Calculations with GFN1-xTB in tblite are run on one candidate at a time to find which of 11 crystals that contain arsenic has a density of 3.355 g/cm³, within 0.040 g/cm³.

The mean atomic mass of each candidate is already known and is listed below.

| candidate | mean atomic mass (u) |
|---|---|
| Al2In3As4N (R3m) | 71 |
| In2AsP (I-42d) | 84 |
| Al7GaAs8 (Pm) | 54 |
| Al4AsP3 (Pm-3m) | 34 |
| B3As2N (P3m1) | 33 |
| GaAs (zinc blende) | 72 |
| Ga4InAs2P3 (P1) | 64 |
| Al2Ga3As5 (Cm) | 64 |
| Al2GaInAs2P2 (P3m1) | 56 |
| In2AsP (F-43m) | 84 |
| AlGa4As4N (R3m) | 62 |

Earlier results for crystals that contain arsenic show that those with a higher mean atomic mass mostly have a higher density, which guides the choice.

1. Starting with In2AsP (F-43m), the calculated density is 5.114 g/cm³.
2. That is too high. The next candidate has a lower mean atomic mass: Al4AsP3 (34 u), which gives 3.376 g/cm³.

The search ends with this crystal, which meets the target after two runs.